Which of 9 films with (100) faces has an electron affinity of 4.3 eV, within 0.1 eV? We calculate the electron affinity one candidate at a time with optB86b-vdW in VASP. These calculations start from structures that we relax beforehand with PBE. Earlier calculations provide the band gap of each candidate, listed below.

\begin{tabular}{lrrr}
\hline
candidate & crystal structure & film & band gap (eV) \\
\hline
Bi2Se3(100) & Pnma & 5.8 Å & 1.002 \\
HfGeO4(100) & Cmmm & 9.8 Å & 0.582 \\
SiO2(100) & P4\_12\_12 & 7.6 Å & 5.454 \\
BiSbSe3(100) & Pnma & 17.4 Å & 0.896 \\
TiSiO4(100) & Pmn2\_1 & 8.5 Å & 2.132 \\
Nb2S5(100) & C2 & 19.5 Å & 0.627 \\
SiGe(100) & Pmma & 9.9 Å, H-capped & 1.104 \\
Sc2GeTe3Se(100) & Imm2 & 14.5 Å & 0.516 \\
SiGeO4(100) & P2\_1 & 13.2 Å & 1.069 \\
\hline
\end{tabular}

For films with (100) faces, earlier results show that the electron affinity mostly falls as the band gap rises, with a larger band gap giving a smaller electron affinity. This steers the search.

We start with SiGeO4(100), which gives 6.0 eV.

The last value lies above the target, so the next candidate needs a larger band gap. We choose TiSiO4(100) (2.132 eV), which gives 4.3 eV.

This crystal is the one the search looks for, so it ends here.